We seek a crystal among 14 crystals that contain tin with a mean nearest-neighbour distance of 3.0910 Å, within 0.0500 Å. The mean nearest-neighbour distance is computed for one candidate at a time. The calculations use MACE-MPA-0 in MACE.

Below, each candidate appears with its known mean atomic mass.

```
candidate      structure  mean atomic mass (u)
GeSn3Pb4           P-43m                 157.2
Sn2SeS            P4/mmm                  87.1
La2CuSnO6            R-3                  55.6
Fe3Mo3Sn2           R-3m                  86.6
HfSnO4           P-42_1m                  60.2
TiSi2SnO8             Pm                  29.2
Ca3ZrSn2O9          Cmmm                  39.5
Hf4TiSi2SnO16      P-4m2                  49.7
KSn2BiO6            C2/m                  58.1
Si3GeSnC3           Pmm2                  39.0
TiSnPb2O6         P4/mmm                  67.7
K2SnI6            P4/mnc                 106.5
Zr2SnPbO6         P4/mmm                  60.4
Ti2SnO6               C2                  34.5
```

Earlier results for crystals that contain tin show a pattern. Those with a higher mean atomic mass mostly have a larger mean nearest-neighbour distance. This guides the choice.

1. La2CuSnO6 is calculated first. Its mean nearest-neighbour distance is 2.1417 Å.
2. Too low. The next candidate needs a higher mean atomic mass. We take K2SnI6, at 106.5 u. The result is 3.1032 Å.

This crystal meets the target of 3.0910 Å. The search stops here.